# Screening crystals with the hcp structure by Fermi velocity

The task is to find, among 9 crystals with the hcp structure, one with a Fermi velocity of 6.9 ×10⁵ m/s, to within 0.2 ×10⁵ m/s. Each candidate needs its own optB88-vdW calculation in CP2K. The table below lists the mean nearest-neighbour distance of each candidate, taken from earlier calculations.

```
candidate  mean nearest-neighbour distance (Å)
Y                                         3.52
Sc                                        3.19
Zr                                        3.20
Os                                        2.69
Hf                                        3.13
Ta                                        2.89
Ti                                        2.87
Re                                        2.75
Au                                        2.91
```

Among crystals with the hcp structure, those with a larger mean nearest-neighbour distance mostly have a lower Fermi velocity in earlier results, and this guides our choice. First you compute Sc and get 2.3 ×10⁵ m/s. The result lies below the target. You move to a smaller mean nearest-neighbour distance and pick Re (2.75 Å), which yields 5.4 ×10⁵ m/s. Since the value falls short of the target, Os comes next, with a smaller mean nearest-neighbour distance of 2.69 Å. It gives 7.7 ×10⁵ m/s. The search ends here without a match. The results so far and the rule that guides the search place the mean nearest-neighbour distance of the wanted crystal between 2.69 Å and 2.75 Å, but none of the untried candidates lies in that range. The closest result is that of Os, at 7.7 ×10⁵ m/s.